To find which of 12 crystals of the NiAs type came to a minimum optical phonon frequency of 49.9 cm⁻¹, within 4.0 cm⁻¹, candidates were calculated singly in MACE 0.3.16 with MACE-MPA-0.

Earlier calculations had given the mean nearest-neighbour distance for each candidate, listed in the table below.

| candidate | mean nearest-neighbour distance (Å) |
|---|---|
| PtPb | 2.835 |
| SmY | 3.574 |
| CoRu | 2.577 |
| PdS | 2.560 |
| LiB | 1.998 |
| CoB | 1.946 |
| PtBi | 2.851 |
| TiCu | 2.490 |
| ZrS | 2.637 |
| FePd | 2.690 |
| PtSn | 2.778 |
| CuSn | 2.639 |

Among crystals of the NiAs type, a larger mean nearest-neighbour distance had mostly gone with a lower minimum optical phonon frequency in earlier results. The choice was guided by this.

1. PtBi was calculated first. Its minimum optical phonon frequency was 60.5 cm⁻¹.
2. A candidate with a larger mean nearest-neighbour distance was needed because the result was too high. SmY, with 3.574 Å, gave 48.6 cm⁻¹.

With this result the crystal sought was found, and no further candidates were calculated.